I am searching for the strain along [001] under uniaxial stress that brings the density of YRu2P2 (I4/mmm) to 7.47 g/cm³, within 0.01 g/cm³. Each run is a PET-OMat-S calculation in UPET 0.3.1. For this, I am restricted to runs at -2, -1, 0, +1 and +2 %.

First setting tried: -2 %. Result: 7.56 g/cm³. So far the result is too high. I know that stretching a crystal usually lowers its density, so the next setting to try was 0 %. It gave 7.47 g/cm³. That matches 7.47 g/cm³ within tolerance. Done.